At what biaxial strain in the (0001) plane does the density of ScGaIn2O6 (R3) come to 5.99 g/cm³, within a tolerance of 0.01 g/cm³? Calculations with PBE in Quantum ESPRESSO are used to find out. Calculations for this entry are available only at -1.2, 0, +1.2 and +2.4 %.

The first run, at +2.4 %, gives 5.91 g/cm³. Given that stretching a crystal usually lowers its density, a result that is too low calls for a move toward +1.2 %. The run there gives 5.99 g/cm³. With this the result falls inside the tolerance, so no further runs are needed.